**Crystals of space group P3m1 that contain sulfur screened by volume per atom**

Task: among 13 crystals of space group P3m1 that contain sulfur, find one whose volume per atom is 30.962 Å³, within 0.400 Å³. The volume per atom comes from MACE-MPA-0 calculations in MACE, done one at a time.

The candidates and their known mean atomic masses are as follows.

```
candidate	mean atomic mass (u)
Zn4S3O	47
Cd2HgSeS2	95
LaBiS3	89
Hg6TeSe3S2	136
MnZnS2	46
Zn2CdS3	57
CdHg2S3	102
Be3HgSeS3	50
BeCdSeS	58
ZnHg2SeS2	102
LiGaS2	35
Hg6SeS5	120
Cd3Hg3SeS5	98
```

The search relies on a trend seen in earlier results for crystals of space group P3m1 that contain sulfur. Those with a higher mean atomic mass mostly have a larger volume per atom.

The first candidate is Zn4S3O. Its volume per atom comes out as 18.189 Å³.

That is too low, so the next candidate has a higher mean atomic mass: Hg6SeS5, with 120 u. It gives 27.765 Å³.

Too low. The search moves to a higher mean atomic mass and takes Hg6TeSe3S2 (136 u). Its result is 30.781 Å³.

That settles it: this is the crystal that was looked for.